For ZnPt (P4/mmm), a volume per atom of 13.96 Å³ is wanted, with a tolerance of 0.09 Å³. The share of Zn replaced by Ag is changed from run to run, and the volume per atom is calculated each time with PBEsol in the unnamed plane-wave code. Calculations can be run only at the following settings: 0, 25, 50, 75 and 100 %.

A value of 14.46 Å³ is found in the first run, which is made at 25 %.
Since the value is too high and the right direction is not yet known, a second run is made at 75 %. This gives 15.34 Å³.
Since the last step went the wrong way, a setting on the other side is tried next: 0 %. This gives 13.95 Å³.
The result is close enough to the target, 13.96 Å³, and no further runs are needed. In total, three runs were made.
By interpolation between the runs, a value of exactly 13.96 Å³ is expected at about 0.5 %.